Target: a band gap of 0.519 eV ± 0.010 eV for Sb2TeSe2 (single layer). Parameter varied: biaxial strain in its plane. Method: revPBE+SOC, VASP 6.6.1. The crystal structures had been relaxed beforehand with PBEsol. No setting other than 0, +0.75, +1.5 and +2.25 % can be used in the runs.

Run 1, at 0 %, gives 0.585 eV. The first run used an end setting of the range and its result was too high, so only settings on one side remain. The next is +1.5 %, which gives 0.456 eV. Drawing a straight line through the two latest results puts the target near +0.77 %, so the next run is at +0.75 %. It gives 0.519 eV. The result agrees with the target of 0.519 eV to within the tolerance, so the search is complete after three runs.